We screen 10 crystals that contain zinc for a band gap of 2.3 eV, allowing 0.1 eV, with sequential PBE+D4 calculations in VASP 6.6.1. The geometries stem from an earlier relaxation at the PBEsol level. We list the known mean atomic mass of the candidates below.

<table>
<tr><th>candidate</th><th>structure</th><th>mean atomic mass (u)</th></tr>
<tr><td>Zn3CdSO3</td><td>Pm</td><td>48.58</td></tr>
<tr><td>Mg3ZnO4</td><td>P3m1</td><td>25.29</td></tr>
<tr><td>MgZn4Te2Se3</td><td>R3m</td><td>77.79</td></tr>
<tr><td>K2ZnCdBi2</td><td>P-6m2</td><td>112.32</td></tr>
<tr><td>MgZnCd2Hg2O6</td><td>Cm</td><td>67.64</td></tr>
<tr><td>ZnHgSe2</td><td>P6_3mc</td><td>105.98</td></tr>
<tr><td>ZnCd5BiAsP2</td><td>Amm2</td><td>97.33</td></tr>
<tr><td>MgZnO2</td><td>P4/mmm</td><td>30.42</td></tr>
<tr><td>ZnS</td><td>P6_3mc</td><td>48.72</td></tr>
<tr><td>ZnGa4Au</td><td>Pmn2_1</td><td>90.21</td></tr>
</table>

The choice of candidates follows a trend seen in earlier results for crystals that contain zinc. In these, a higher mean atomic mass usually comes with a smaller band gap.

The first candidate is MgZnO2, whose band gap comes out at 1.6 eV. The result lies below the target, which points to Mg3ZnO4 with its lower mean atomic mass of 25.29 u. It yields 2.2 eV. This crystal fulfils the criterion, which concludes the search.